Finding the biaxial strain in the (001) plane that gives Mo4SiGe7 (Pm) a chosen mean nearest-neighbour distance

The aim is to find the biaxial strain in the (001) plane at which Mo4SiGe7 (Pm) has a mean nearest-neighbour distance of 2.6030 Å, within 0.0009 Å. The runs use PBE in VASP. Calculations are available only at -0.5, 0, +0.5 and +1 %.

The search starts at 0 %. This gives 2.5968 Å.

The last result was too low. In general, stretching a crystal usually moves its atoms apart. This led to +1 % as the next setting, with a result of 2.6091 Å.

The last two runs define a straight line. It meets the target at about +0.50 %. The next run is at +0.5 %, the nearest setting. The result is 2.6029 Å.

The result lies within the tolerance. No further runs were needed.